At which pressure does the lattice parameter a of ZnPbTeS (P4/mmm) reach 4.043 Å? A deviation of 0.001 Å is allowed. The runs use r2SCAN in GPAW 26.7.0. The settings at which a calculation may be performed are restricted to 0, 0.5, 1 and 1.5 GPa.

Start at 0 GPa. The result is 4.052 Å. So far the result was too high. It is known that pressure usually shortens the lattice parameters. That pointed to 0.5 GPa as the next setting. The run gave 4.043 Å. This is within the tolerance. The search ends here.